Which pressure brings GaInAs2 (P-4m2) to the wanted change in volume per atom

To find the pressure at which the change in volume per atom of GaInAs2 (P-4m2) comes to -8.156 % (within 0.300 %), I did a series of PET-MAD-S 1.6 calculations with UPET 0.3.1. The setup allows runs at 1.5, 3, 4.5 and 6 GPa, but not at any other setting.

I started at 4.5 GPa, which gave -6.441 %. The value was above the target, so I added a run at 6 GPa to see the direction. That gave -8.139 %. That was close enough, so the search ended after two runs.